Finding the biaxial strain in the (0001) plane at which TaVSe4 (P-6m2) reaches a target volume per atom

The task is to find the biaxial strain in the (0001) plane at which TaVSe4 (P-6m2) has a volume per atom of 19.41 Å³, to within 0.05 Å³. Calculations with PBE+D3(BJ), performed in VASP, provide the answer. Only the settings -1.6, -0.8, 0, +0.8 and +1.6 % can be used in the calculations.

At 0 %, the calculation yields 19.88 Å³.

The value obtained so far is too high. Since stretching a crystal usually gives it more volume, the next run uses -1.6 %, which gives 19.40 Å³.

With this value the target of 19.41 Å³ is met within the tolerance, and the search is finished.

Exactly 19.41 Å³ would be expected at about -1.567 %, by interpolation between the runs.